Searching crystals of space group R3m that contain carbon for a given density of states near the Fermi level

Which of these 12 crystals of space group R3m that contain carbon has a density of states near the Fermi level of 0.18 states/eV per atom, within 0.01 states/eV per atom? We find out by calculating one candidate after another with LDA in SIESTA. All structures were first relaxed with rev-vdW-DF2. The calculations here then started from them.

The mean atomic mass is known for all candidates. Here it is:

| candidate | mean atomic mass (u) |
|---|---|
| Si3C2 | 21.66 |
| Ti2Si3Sn2C3 | 45.34 |
| Si3GeC6 | 22.90 |
| Pt2Si3Sn2C3 | 74.79 |
| Si4GeSnC4 | 35.17 |
| TaSi4SnC4 | 46.00 |
| B2TeC | 40.31 |
| Si5SnC4 | 30.72 |
| Si3Sn2Pb2C3 | 77.21 |
| HfSi4SnC4 | 45.76 |
| Si3Ge2Sn2C3 | 50.30 |
| Si3PbC6 | 36.35 |

The choice is guided by earlier results for crystals of space group R3m that contain carbon, in which a higher mean atomic mass mostly meant a higher density of states near the Fermi level. The first crystal calculated is Si3Sn2Pb2C3. Result: 0.33 states/eV per atom. Too high. So next a crystal with a lower mean atomic mass: TaSi4SnC4, whose mean atomic mass is 46.00 u. It gives 0.35 states/eV per atom. The rule of thumb fails for TaSi4SnC4: its result moves away from the target. The mean atomic mass is not the whole story, and we keep going. Since that is too high, we pick a crystal with a lower mean atomic mass, namely Si3GeC6 at 22.90 u. It gives 0.17 states/eV per atom. That matches the target of 0.18 states/eV per atom, so this crystal is the one, found after three runs.